The task is to find which of 11 crystals of space group R-3m has a minimum direct gap of 1.30 eV, to within 0.10 eV. The minimum direct gap is calculated for one candidate at a time with PBE in FLEUR. Structural relaxation was carried out separately, with r2SCAN, prior to these calculations.

Each candidate's mean atomic mass is known in advance, as shown here.

```
candidate   mean atomic mass (u)
LiAuCl2                    68.70
NaSbF4                     36.79
LiAgCl2                    46.43
InCuO2                     52.59
TlBiTe2                   167.14
NaBiSe2                    97.48
LiCuCl2                    35.35
TlBiSe2                   142.83
Zn2Ga3InO8                 41.62
NaNbN2                     35.98
MgZnSe2                    61.91
```

In crystals of space group R-3m, earlier calculations show the minimum direct gap tending to be smaller when the mean atomic mass is higher. Candidates are chosen with this in mind.

We began with NaSbF4, which gives 3.74 eV. Since the value is too high, the search moves to a higher mean atomic mass and takes TlBiSe2 (142.83 u), which yields 0.22 eV. The last two results, joined by a straight line, point to a mean atomic mass of about 110.30 u. NaBiSe2, with 97.48 u, is the closest remaining candidate and gives 1.27 eV. This crystal fits the target, and the search stops here.